**A search among crystals of space group P6/mmm that contain fluorine for a chosen volume per atom**

This search aimed to find, among 10 crystals of space group P6/mmm that contain fluorine, one whose volume per atom came within 0.50 Å³ of 17.75 Å³. Each candidate was calculated in turn with PBE using the unnamed plane-wave code. The table below gives the mean atomic mass of every candidate, which was known beforehand.

```
candidate,mean atomic mass (u)
NaF2,20
Ge2F,55
Hf3Si2F,102
TaF,100
TeS2F2,46
Sn2F,85
Hf3F2,115
W2F3,85
Si2F,25
Sc2AlF3,29
```

In selecting candidates, I relied on the trend found earlier for crystals of space group P6/mmm that contain fluorine: those with a higher mean atomic mass mostly showed a larger volume per atom.

The first candidate was TeS2F2, whose volume per atom came out as 25.69 Å³. This was too high, so a crystal with a lower mean atomic mass was tried next: NaF2, with a mean atomic mass of 20 u. It gave 13.14 Å³. A straight line through the last two results placed the target at a mean atomic mass of about 30 u. Of the remaining candidates, Sc2AlF3 came nearest, with 29 u, and gave 17.43 Å³. After three runs, Sc2AlF3 was found to meet the target with 17.43 Å³.